### Matching a target mean nearest-neighbour distance within crystals of space group I-4m2

Among 14 crystals of space group I-4m2, you look for a mean nearest-neighbour distance of 2.824 Å, with a tolerance of 0.030 Å. The calculations run one by one in the unnamed plane-wave code with PBEsol. Here is the known mean atomic mass of each candidate.

\begin{tabular}{lr}
\hline
candidate & mean atomic mass (u) \\
\hline
LuTaSi2O8 & 45.01 \\
NbWO4 & 56.79 \\
ZrHfSi2S8 & 48.53 \\
Si2Ge3Pb & 80.21 \\
AlCuRu2 & 73.17 \\
Ta2Bi3N3O4 & 91.24 \\
La3Si2N3O4 & 48.24 \\
Ba2Mn3As2O2 & 69.04 \\
PtGe & 133.86 \\
GeSn & 95.67 \\
EuMnCoAs2 & 83.14 \\
In5Bi2P3 & 108.50 \\
LaNb2CuO7 & 45.48 \\
LaTa2CuO7 & 61.49 \\
\hline
\end{tabular}

Among crystals of space group I-4m2, those with a higher mean atomic mass mostly have a larger mean nearest-neighbour distance in earlier results, and this guides our choice.

LaNb2CuO7 comes first, with a mean nearest-neighbour distance of 2.011 Å. Since the value falls short of the target, GeSn comes next, with a higher mean atomic mass of 95.67 u. It gives 2.830 Å. The value is close enough to 2.824 Å, so this crystal is the answer.